Searching among crystals of space group P4/mmm for a given effective electron mass

Here we search 13 crystals of space group P4/mmm for an effective electron mass of 0.28 mₑ, allowing 0.01 mₑ either way. Every calculation is a PBEsol run in FLEUR, made for one candidate before moving on.

For each candidate the minimum direct gap has been calculated before, and the values are listed in the table.

```json
[
  {"candidate": "HfGe2SnO6", "minimum direct gap (eV)": 1.643},
  {"candidate": "NaHf2BiO6", "minimum direct gap (eV)": 2.489},
  {"candidate": "Cs2BrCl", "minimum direct gap (eV)": 4.705},
  {"candidate": "Ba2ZrPbO6", "minimum direct gap (eV)": 0.889},
  {"candidate": "YSc2InN4", "minimum direct gap (eV)": 0.385},
  {"candidate": "RbKIBr", "minimum direct gap (eV)": 3.992},
  {"candidate": "Sr2TiPbO6", "minimum direct gap (eV)": 1.108},
  {"candidate": "Na4SeS", "minimum direct gap (eV)": 2.171},
  {"candidate": "KLaSn2O6", "minimum direct gap (eV)": 2.016},
  {"candidate": "ScAlBi2O6", "minimum direct gap (eV)": 1.020},
  {"candidate": "Mg2ZrHfO6", "minimum direct gap (eV)": 1.059},
  {"candidate": "HfSnPb2O6", "minimum direct gap (eV)": 2.436},
  {"candidate": "SrCdF4", "minimum direct gap (eV)": 4.175}
]
```

Previous results for crystals of space group P4/mmm suggest that a larger minimum direct gap generally accompanies a larger effective electron mass. The choice of candidate is guided by this. The search opens with Mg2ZrHfO6, which gives 0.24 mₑ. The target has not been reached, and so the next choice is HfGe2SnO6, with a larger minimum direct gap (1.643 eV). This gives 0.28 mₑ. That matches the target of 0.28 mₑ, so this crystal is the one sought.